## Searching among crystals that contain arsenic for a particular minimum direct gap

Using r2SCAN in the unnamed code, I searched 14 crystals that contain arsenic for a minimum direct gap of 1.076 eV, within 0.100 eV, one calculation at a time.

Each candidate's mean atomic mass was available before the search:

```
candidate  structure  mean atomic mass (u)
Al2In3As5      I-4m2                    77
LaAl2AsO6        R32                    36
ScGaAs2O8        P-4                    33
NaMgAs        P4/nmm                    41
Ga2AsP         P-4m2                    61
Na4HgAs2        R-3m                    63
Al2AsP           R3m                    40
ZnInAsSe         R3m                    84
GaIn2As2P      I-4m2                    80
K2NaAlAs2       Ibam                    46
Ga2SbAs       Pmn2_1                    84
Al3InAs4        Pmm2                    62
Tl3AsSe3         R3m                   132
Al3AsP2         P3m1                    36
```

Earlier results for crystals that contain arsenic show that those with a higher mean atomic mass mostly have a smaller minimum direct gap, and I used this to guide my choice.

I started with Al3InAs4, which gives 1.702 eV. The value is too high, so the next candidate has a higher mean atomic mass: Al2In3As5, at 77 u, giving 0.855 eV. Since the value is too low, I chose Na4HgAs2, with a mean atomic mass of 63 u, which is lower. The result is 1.114 eV. That meets the target of 1.076 eV, so this crystal is the one.